# Selecting from crystals of three elements by band gap

We calculate the band gap of 16 crystals of three elements one after another, with PBE0@PBE in GPAW, until one lands within 0.1 eV of 3.5 eV. Structure relaxation precedes these calculations and uses PBE.

The mean atomic mass of each candidate, known beforehand, appears below.

```json
[
  {"candidate": "Mg5ZnO6 (C2/m)", "mean atomic mass (u)": 23.6},
  {"candidate": "AlGa3P4 (Amm2)", "mean atomic mass (u)": 45.0},
  {"candidate": "CsPbCl3 (Pnma)", "mean atomic mass (u)": 89.3},
  {"candidate": "MgZnSe2 (R3m)", "mean atomic mass (u)": 61.9},
  {"candidate": "HfSi2O6 (C222)", "mean atomic mass (u)": 36.7},
  {"candidate": "Ta3NbO10 (Pmm2)", "mean atomic mass (u)": 56.8},
  {"candidate": "Sr2ZnS3 (Pnma)", "mean atomic mass (u)": 56.1},
  {"candidate": "NaMgSb (P4/nmm)", "mean atomic mass (u)": 56.4},
  {"candidate": "SiSnC2 (P3m1)", "mean atomic mass (u)": 42.7},
  {"candidate": "Si3SnO8 (P3m1)", "mean atomic mass (u)": 27.6},
  {"candidate": "MgSb2O6 (P4_2/mnm)", "mean atomic mass (u)": 40.4},
  {"candidate": "Si3Ge3N8 (R3)", "mean atomic mass (u)": 29.6},
  {"candidate": "RbHO (Cmcm)", "mean atomic mass (u)": 34.2},
  {"candidate": "HfSnS4 (I-4)", "mean atomic mass (u)": 70.9},
  {"candidate": "AlIn2N3 (I-4m2)", "mean atomic mass (u)": 49.8},
  {"candidate": "Sn2Sb2O7 (Fd-3m)", "mean atomic mass (u)": 53.9}
]
```

Among crystals of three elements, earlier results show that a higher mean atomic mass mostly goes with a smaller band gap. This guides the choice. The first calculation treats AlGa3P4 and yields 2.9 eV. That is too low, so the next candidate has a lower mean atomic mass: HfSi2O6, at 36.7 u. It gives 7.4 eV. The last two results, joined by a straight line, call for a mean atomic mass near 43.9 u. Among the candidates left, SiSnC2 at 42.7 u comes nearest and gives 2.5 eV. A straight line through the last two results puts the target at a mean atomic mass of about 41.5 u. Of the remaining candidates, MgSb2O6 comes closest (40.4 u) and gives 3.5 eV. This is the crystal sought. The search takes four runs in all.